For TaNbN2 (P-6), which biaxial strain in the (0001) plane brings the volume per atom to 10.994 Å³, within 0.010 Å³? We calculate it with PBEsol, using VASP. The settings we can actually compute are -1.5, -1, -0.5 and 0 %, and no others.

The first calculation is at 0 %, and it gives 11.242 Å³. The value so far is too high. Since stretching a crystal usually gives it more volume, the next setting to try is -0.5 %, and it gives 11.159 Å³. A straight line through the last two runs reaches the target at about -1.49 %. The nearest available setting is -1.5 %, and it gives 10.998 Å³. That is within the tolerance, so the search stops here.